Calculations with PBEsol in VASP 6.6.1 are used to find the biaxial strain in the (0001) plane for which Al6GaN7 (R3m) attains a mean nearest-neighbour distance of 1.899 Å, to within 0.001 Å. The settings considered here are restricted to -1, -0.5, 0, +0.5 and +1 %.

Starting at 0 %, the calculation gives 1.897 Å. It is known that stretching a crystal usually moves its atoms apart. With the current value too low, the calculation was therefore repeated at +0.5 %, which yielded 1.899 Å. The target is thus reached within the tolerance, and the search was completed after two runs.